**Finding the biaxial strain in its plane that gives MoTe2 (single layer) a chosen ionisation energy**

In this part I wanted to find out at which biaxial strain in its plane the ionisation energy of MoTe2 (single layer) reaches 5.190 eV, within 0.004 eV. To answer this I ran calculations with LDA in VASP. The settings available to me were -1, -0.5, 0, +0.5 and +1 %, and no others.

I began with a run at 0 %, which gave 5.147 eV. With the value too low and only one point so far, I needed a second run to see the trend. At −1 % I got 5.107 eV.

From a linear estimate based on the last two runs, the target should be at about +1.08 %. I ran the closest available setting, +1 %, and got 5.191 eV. The result is within the tolerance, which ended the search after three runs.

Here are all the runs described above, in the order in which I carried them out.

| strain (%) | ionisation energy (eV) |
|---|---|
| 0 | 5.147 |
| −1 | 5.107 |
| 1 | 5.191 |